**Which of the crystals of space group I4/mmm that contain silicon has the wanted Fermi velocity**

The search covers 10 crystals of space group I4/mmm that contain silicon. Goal: a Fermi velocity of 4.61 ×10⁵ m/s, within 0.10 ×10⁵ m/s. Each candidate is run separately with PBE in CP2K 2026.2.

Below, the mean nearest-neighbour distance of each candidate, taken from earlier calculations.

<table>
<tr><th>candidate</th><th>mean nearest-neighbour distance (Å)</th></tr>
<tr><td>NiSi2</td><td>2.345</td></tr>
<tr><td>Re2Si</td><td>2.564</td></tr>
<tr><td>CoSi2</td><td>2.346</td></tr>
<tr><td>ZrSi2</td><td>2.667</td></tr>
<tr><td>TaNiSi2</td><td>2.593</td></tr>
<tr><td>Pd2Si</td><td>2.489</td></tr>
<tr><td>Pt2Si</td><td>2.491</td></tr>
<tr><td>HfSi2</td><td>2.676</td></tr>
<tr><td>VSi2</td><td>2.563</td></tr>
<tr><td>LaSi2</td><td>2.487</td></tr>
</table>

In earlier results on crystals of space group I4/mmm that contain silicon, mean nearest-neighbour distances and Fermi velocities mostly move in opposite directions: a larger mean nearest-neighbour distance, a lower Fermi velocity. That guides the choice.

The first candidate is CoSi2. Its Fermi velocity comes out as 5.69 ×10⁵ m/s. Too high. A crystal with a larger mean nearest-neighbour distance comes next: LaSi2, at 2.487 Å. It gives 7.20 ×10⁵ m/s. The result for LaSi2 moved away from the target, against the rule of thumb. Mean nearest-neighbour distance is not all that counts. To bring the value down, the next candidate has a larger mean nearest-neighbour distance: ZrSi2 (2.667 Å). It returns 4.64 ×10⁵ m/s. This is the crystal that was looked for.